## Selecting a crystal from crystals that contain niobium by its Debye temperature

Among 11 crystals that contain niobium, the workflow searches for one with a Debye temperature of 256.82 K within 20.00 K. The Debye temperature is obtained from PBEsol calculations in the unnamed code, one candidate at a time. Before the search begins, the volume per atom of each candidate is taken from earlier calculations and listed in the table that follows.

```
candidate           volume per atom (Å³)
Ta3Nb (Fm-3m)                     17.630
Nb2WCN2 (Amm2)                    10.557
NbMo (CsCl type)                  16.303
Nb2Mo (I4/mmm)                    16.678
NbMoN2 (P-6m2)                    10.269
NbMo2N3 (P6_322)                  10.053
Nb2VCN2 (Amm2)                    10.101
TiNbAl12W2 (Pmmm)                 15.161
HfTiNbN3 (P3m1)                   10.427
Ba2NbGaO6 (P4/mmm)                13.083
NbSi3C4 (P3m1)                    11.222
```

Among crystals that contain niobium, a larger volume per atom has mostly gone with a lower Debye temperature in earlier results. This trend guides the choice of candidates.

1. The first calculation is for Nb2VCN2. Its Debye temperature comes out as 779.51 K.
2. The last result exceeds the target, so Ta3Nb is calculated next, with a larger volume per atom of 17.630 Å³. It gives 263.60 K.

This crystal is the one that was looked for, so the search ends here.